The biaxial strain in the (001) plane at which NiGe (Pnma) reaches a chosen mean nearest-neighbour distance

At which biaxial strain in the (001) plane does NiGe (Pnma) have a mean nearest-neighbour distance of 2.3618 Å, within 0.0010 Å? To find out, we run PBE calculations in VASP 6.6.1 at several settings. Here the available settings are -1, 0, +1 and +2 %, and results exist for no others.

Starting at 0 %, the result is 2.3554 Å.

The result up to now is too low. It is known that stretching a crystal usually moves its atoms apart, so the setting should be changed in that sense, and we therefore try +1 %, obtaining 2.3623 Å. The result agrees with 2.3618 Å to within the tolerance, and no further runs are needed.